We want to find, among 10 sulfur interstitials, one whose defect formation energy is 1.282 eV to within 0.050 eV. Each candidate is calculated in turn with PET-MAD-S 1.6+D3(BJ) in UPET 0.3.1.

We begin from the maximum shift of a host atom of each candidate, known from earlier calculations and shown in the table below.

```
candidate   crystal structure                            defect  max. shift of a host atom (Å)
Sn2SeS3                  P3m1  S interstitial, cell of 37 atoms                            1.1
HfSeS                    P3m1  S interstitial, cell of 46 atoms                            1.1
Sb4Se3S3                   Pm  S interstitial, cell of 41 atoms                            0.9
Ga8Te2Se5S                 Pm  S interstitial, cell of 33 atoms                            1.2
Zn4TeSe2S                P3m1  S interstitial, cell of 33 atoms                            1.0
W2Se3S                   P3m1  S interstitial, cell of 25 atoms                            1.3
ZnS                       R3m  S interstitial, cell of 31 atoms                            1.3
GaS                      R-3m  S interstitial, cell of 29 atoms                            1.2
ZnCdSeS                  P3m1  S interstitial, cell of 37 atoms                            1.1
Sb6Te4Se4S                 Cm  S interstitial, cell of 31 atoms                            0.8
```

Earlier results for sulfur interstitials show that those with a larger maximum shift of a host atom mostly have a higher defect formation energy. This guides the choice of the next candidate.

1. The first candidate is the S interstitial in HfSeS, and its defect formation energy comes out as 1.010 eV.
2. The value lies below the target, so the next candidate should have a larger maximum shift of a host atom. We choose the S interstitial in Ga8Te2Se5S (1.2 Å) and obtain 1.269 eV.

This is the crystal we wanted, and the search ended after two runs.